Using VASP 6.6.1 at the PBEsol level, I search 12 crystals that contain bismuth for a formation energy of -0.6665 eV/atom, with a tolerance of 0.0900 eV/atom, calculating one candidate at a time.

I start from the mean nearest-neighbour distance values of the candidates, known from earlier calculations and collected in the following table.

| candidate | mean nearest-neighbour distance (Å) |
|---|---|
| NaLi2LaBi2 (P-3m1) | 2.962 |
| CaZrPd4Bi2 (R-3m) | 2.788 |
| BaBiO3 (cubic perovskite) | 2.363 |
| KLaTiBiO6 (F-43m) | 2.148 |
| Ca2ZrMnBi4 (P-4m2) | 3.066 |
| Bi4SeS (Pc) | 2.812 |
| AlGa7Bi8 (P-4m2) | 2.742 |
| Lu2YBiO6 (P4/mmm) | 2.233 |
| LiPtRhBi (F-43m) | 2.764 |
| NaBi3 (Cu3Au type) | 3.454 |
| TiAlBi2O6 (P4/mmm) | 2.067 |
| Li4GaIn2Bi (R-3m) | 2.812 |

For crystals that contain bismuth, earlier results indicate that the formation energy is mostly higher where the mean nearest-neighbour distance is larger. This guides my choice.

1. I begin with NaBi3 and find a formation energy of -0.1418 eV/atom.
2. With the result above the target, I move to NaLi2LaBi2, whose mean nearest-neighbour distance of 2.962 Å is smaller. The calculation gives -0.7268 eV/atom.

The value agrees with -0.6665 eV/atom within the tolerance, so this crystal is the answer to the search.